**Finding the biaxial strain in the (001) plane that gives GaIn3P4 (Amm2) a wanted maximum zone-centre phonon frequency without LO shift**

Calculations with r2SCAN in VASP 6.6.1 are used to determine the biaxial strain in the (001) plane at which the maximum zone-centre phonon frequency without LO shift of GaIn3P4 (Amm2) comes to 342.4 cm⁻¹, within a tolerance of 0.4 cm⁻¹. In answering it, we can draw only on calculations at 0, +0.75, +1.5 and +2.25 %, the settings at which runs are possible.

We begin at 0 %, where the calculation yields 345.4 cm⁻¹. With the first setting at the end of the range giving a value that is too high, there is only one direction left in which to look. The search therefore continues with +0.75 %, which yields 342.6 cm⁻¹. This lies within the tolerance of the target, so the search ends here.